I need the pressure at which Hf3Mo3C2N4 (P-3m1) has a density of 11.062 g/cm³, with a tolerance of 0.040 g/cm³. To find it I ran SevenNet-0 calculations in SevenNet 0.13.0 at several settings. For this check, calculations are possible at 0, 5, 10 and 20 GPa only, and I cannot add intermediate settings.

My first setting was 10 GPa, which gives 11.390 g/cm³. It is known that pressure raises the density. The value I have is too high, so I stepped to 5 GPa on the appropriate side and obtained 11.187 g/cm³. A straight line through the last two runs reaches the target at about 1.9 GPa. The nearest available setting is 0 GPa, which gives 10.970 g/cm³. Conclusion: no available setting gives 11.062 g/cm³ within tolerance. The results for 0 GPa and 5 GPa, which sit next to each other, fall on either side of it. 0 GPa comes closest with 10.970 g/cm³. Interpolating linearly between the two, I expect the target at about 2.1 GPa.